The aim here is to find the strain along the line at right angles to a shortest lattice vector under uniaxial stress for which GaS (single layer) has a minimum direct gap of 2.419 eV, to within 0.010 eV. Calculations were carried out with GPAW at the PBE level. Runs are available at -0.8, 0, +0.8 and +1.6 % and at no other settings.

We began at 0 %, which yields 2.453 eV. Since the first value is above the target and its dependence on the setting is not yet known, a second run at -0.8 % was made. The result is 2.523 eV. This moves away from the target. Going in the opposite direction to +0.8 % yields 2.380 eV. Neither 0 % nor +0.8 %, which are neighbours among the available settings, gives a result within the tolerance, although the target of 2.419 eV lies between the two. The closer is 0 %, at 2.453 eV. A straight-line estimate between the two results places the target at approximately +0.37 %.